We look for the pressure at which FeNi (P4/mmm) has a Fermi velocity of 5.216 ×10⁵ m/s (to within 0.010 ×10⁵ m/s), using r2SCAN in VASP 6.6.1. Runs can be performed at 0, 2, 4 and 8 GPa, but not at any intermediate setting.

We start at 2 GPa, which gives 5.272 ×10⁵ m/s. Too high so far. To see which way to move, we add a run at 8 GPa, giving 5.413 ×10⁵ m/s. Drawing a straight line through the latest two points puts the target near -0.4 GPa. At 0 GPa, the closest setting, the result is 5.211 ×10⁵ m/s. This lies within the tolerance, which completes the search.